Searching crystals of space group P-6m2 for a crystal with a wanted effective hole mass

This search covers 10 crystals of space group P-6m2 and targets an effective hole mass of 0.19 mₑ within 0.04 mₑ. The effective hole mass is calculated for each candidate in turn, with r2SCAN in the unnamed code. From earlier calculations, the candidates have the following values of minimum direct gap.

```
candidate	minimum direct gap (eV)
La2BeSb2Te	1.2
Sc2AlGaO6	4.0
Lu2GaInO6	2.8
Pb6SeS5	1.6
Ca3SiTe	0.7
Sc2AlBiO6	2.3
Al2GaInN4	2.1
Na6BiSb	0.6
Y2ScAlO6	3.6
CaZnO2	1.8
```

Earlier results for crystals of space group P-6m2 show that those with a larger minimum direct gap mostly have a larger effective hole mass, which guides our choice among them. The first result, for Pb6SeS5, is 0.30 mₑ. To bring the value down, the search moves to a smaller minimum direct gap and takes La2BeSb2Te (1.2 eV), which gives 0.47 mₑ. Against expectation, La2BeSb2Te moved the result away from the target. The minimum direct gap is clearly only part of the picture, and we continue. To bring the value down, the search moves to a smaller minimum direct gap and takes Na6BiSb (0.6 eV), which gives 0.22 mₑ. This is the crystal we were after, which completes the search.